The question is which of 9 crystals that contain zinc has a maximum zone-centre phonon frequency without LO shift of 252.2 cm⁻¹, within 10.0 cm⁻¹. Candidates were calculated one after another with MACE-MPA-0 using MACE 0.3.16.

Earlier calculations have provided the bulk modulus for each candidate. These values are given below.

```
candidate             bulk modulus (GPa)
ZrZn4Bi2As2 (P4/mmm)                  50
Mg2ZnCdS4 (Pm)                        56
Ac2ZnSn (Heusler)                     37
Zn2CdCuO4 (Pm)                       112
Zn5FeO6 (Cm)                         125
ZnNiBi2 (P-3m1)                       62
ZnCr6GeC2 (P4/mmm)                   180
Zn3CdTe2Se2 (Pm)                      45
Zn2TeSe (Pmn2_1)                      49
```

The selection was guided by earlier results for crystals that contain zinc, in which a higher bulk modulus is mostly accompanied by a higher maximum zone-centre phonon frequency without LO shift.

The search was begun with Mg2ZnCdS4, for which 326.9 cm⁻¹ was obtained.

Too high a result led to the choice of a crystal with a lower bulk modulus, namely Ac2ZnSn (37 GPa), which yielded 101.4 cm⁻¹.

A straight line through the last two results places the target at a bulk modulus of about 50 GPa. Of the remaining candidates, ZrZn4Bi2As2 comes nearest (50 GPa), and it gave 162.1 cm⁻¹.

The search was concluded without a match. On the basis of the results obtained and the rule by which the search was guided, the sought crystal would be expected to have a bulk modulus between 50 GPa and 56 GPa, but none of the remaining untried candidates falls in that range. The closest value found was that of Mg2ZnCdS4, at 326.9 cm⁻¹.